## Tuning the band gap of ZnSe (wurtzite) by strain along [0001] under uniaxial stress

Target: a band gap of 2.959 eV for ZnSe (wurtzite), within 0.004 eV. Setting varied: strain along [0001] under uniaxial stress. Method: mBJ in VASP 6.6.1. Structure relaxation was done with PBEsol prior to the calculations listed here. The data set covers -0.5, 0, +0.5 and +1 % and no other settings.

The first run, at 0 %, gives 2.937 eV.

The result is below the target. A second run at +0.5 % shows the direction. It gives 2.907 eV.

Drawing a straight line through the last two results puts the target near -0.37 %. The closest setting we can use is -0.5 %. The result is 2.959 eV.

That is within the tolerance. In total the search took three runs.